Out of 11 crystals of space group P2_1/c, the search looks for one with a transverse speed of sound of 1.9 km/s ± 0.1 km/s. Each candidate is calculated in turn with MACE-MPA-0 in MACE.

Earlier calculations give the following values of mean nearest-neighbour distance for the candidates.

| candidate | mean nearest-neighbour distance (Å) |
|---|---|
| TaRuS4 | 2.388 |
| HfVO4 | 1.967 |
| SiAs2O7 | 1.719 |
| LaAgTeS | 2.691 |
| ZrGeO4 | 1.949 |
| HfZn2SnO6 | 2.046 |
| HfNbO4 | 2.073 |
| IrRuO4 | 2.019 |
| TaPO | 2.181 |
| HfTaO4 | 2.049 |
| Y2Si2O7 | 1.757 |

The search draws on a tendency seen in earlier results for crystals of space group P2_1/c, where those with a larger mean nearest-neighbour distance mostly have a lower transverse speed of sound.

For ZrGeO4, the first crystal calculated, the transverse speed of sound is 4.2 km/s.

The value is above the target. Next comes a crystal with a larger mean nearest-neighbour distance: LaAgTeS, at 2.691 Å. Its result is 1.9 km/s.

The search therefore ends with this crystal, having required two runs in total.